At which pressure does the minimum direct gap of Ga2S3 (R-3m) reach 3.628 eV, within 0.007 eV? Calculations with M08-SO in VASP should answer this. The geometries used here had been relaxed with r2SCAN+D3(BJ) first. The available settings are 0, 1.5, 3, 4.5 and 6 GPa, and no others.

The search begins at 0 GPa, with a result of 3.769 eV. We started at the end of the range, and the result came out too high. That leaves settings on one side only. Next is 3 GPa, which gives 3.676 eV.

Going by a straight line through the last two results, the target should be near 4.5 GPa. At 4.5 GPa, the nearest setting, we get 3.653 eV. The linear estimate from the last two runs is about 6.1 GPa. The closest available setting is 6 GPa, and it gives 3.632 eV. That is within the tolerance, so the search stops here.